TaNbC (P3m1): setting the volume per atom by biaxial strain in the (0001) plane

The question is which biaxial strain in the (0001) plane brings the volume per atom of TaNbC (P3m1) to 13.545 Å³, within 0.030 Å³. Calculations with PBEsol in GPAW 26.7.0 answer it. Runs are possible only at -1.5, -0.75, 0, +0.75 and +1.5 %.

Starting at 0 % yields 13.701 Å³. The value so far is too high. It is known that stretching a crystal usually gives it more volume. This points to −0.75 %. The run there gave 13.555 Å³. This is close enough to 13.545 Å³. The search is complete.